### Finding a chosen density in one of the crystals of space group Amm2

Which of 14 crystals of space group Amm2 has a density of 9.723 g/cm³, within 0.300 g/cm³? The density is calculated for one candidate at a time, with PET-OMat-S in UPET.

The mean atomic mass is already known for every candidate:

\begin{tabular}{lr}
\hline
candidate & mean atomic mass (u) \\
\hline
Zr3Ta3Ga4 & 110 \\
Al3CoNiPt & 66 \\
Sr4In2PN & 78 \\
LaNbCoAu & 122 \\
AlB3N4 & 14 \\
ZrTiCr2Fe2 & 59 \\
ZrCo2SnH6 & 33 \\
Ga3Pt3BC & 102 \\
AlGa2InAs4 & 73 \\
GaIn3BiAs3 & 106 \\
FeCoB2 & 34 \\
VMnC2 & 32 \\
NaLiNb2Se6 & 69 \\
ZrNbAu2 & 145 \\
\hline
\end{tabular}

The search relies on earlier results for crystals of space group Amm2. In these, the density is mostly higher where the mean atomic mass is higher.

Candidate 1 is AlGa2InAs4. The calculated density is 4.792 g/cm³. The value is too low, so the search moves to a higher mean atomic mass. ZrNbAu2 has 145 u, and its result is 12.774 g/cm³. By a straight line through the last two points, the target lies at a mean atomic mass of about 117 u. The next pick is LaNbCoAu (122 u), which gives 9.534 g/cm³. This crystal fits. The search is complete after three runs.